Calculations with GPAW at the GLLB-SC level are used to find the shear strain between [001] and [110] at which Li3Sb (Fm-3m) has a band gap of 1.67 eV ± 0.01 eV. Structure relaxation was carried out with r2SCAN prior to the calculations reported here. The data set contains runs at 0, +1.8, +3.6 and +5.4 % and at no other settings.

A first calculation at +1.8 % gives 1.58 eV. The value is below the target, and the direction of change is not yet known. A second run at +3.6 % gives 1.50 eV. A linear estimate based on the last two runs gives −0.2 %. The closest available setting is 0 %. It yields 1.66 eV. The result matches 1.67 eV within the tolerance. The search ends after three runs.